**Biaxial strain in the (110) plane required for a specified mean nearest-neighbour distance in MgZnO2 (P4/mmm)**

Target: a mean nearest-neighbour distance of 2.0950 Å for MgZnO2 (P4/mmm), tolerance 0.0020 Å. Variable: biaxial strain in the (110) plane. Calculations: PBEsol in VASP 6.6.1. The set of permitted settings is 0, +0.8, +1.6 and +2.4 %. Runs outside this set are not possible.

The search starts at 0 %, which gives 2.1192 Å. The extreme setting used first gave a value above the target, so the search continues on one side only, with +0.8 %. The result is 2.1092 Å. A straight line through the last two runs reaches the target at about +1.94 %. The nearest available setting is +1.6 %, which gives 2.0951 Å. This satisfies the tolerance, so no further runs are needed. Total: three runs.

The runs are summarized below in the sequence in which they were carried out.

| strain (%) | mean nearest-neighbour distance (Å) |
|---|---|
| 0 | 2.1192 |
| 0.8 | 2.1092 |
| 1.6 | 2.0951 |